Our target is a transverse strain of 0.38 % for WO3 (P4/ncc), with a tolerance of 0.02 %. The setting we vary is the strain along [110] under uniaxial stress, and each run uses AM05 in SIESTA. The workflow can run calculations only at -3, -1.5, +1.5 and +3 %.

We start at -1.5 % and obtain -0.22 %. That falls short of the target. To learn which way to move, we run a second calculation at +1.5 % and obtain 0.39 %. Since this is close enough to 0.38 %, within the tolerance, no further runs are needed. The search took two runs in total.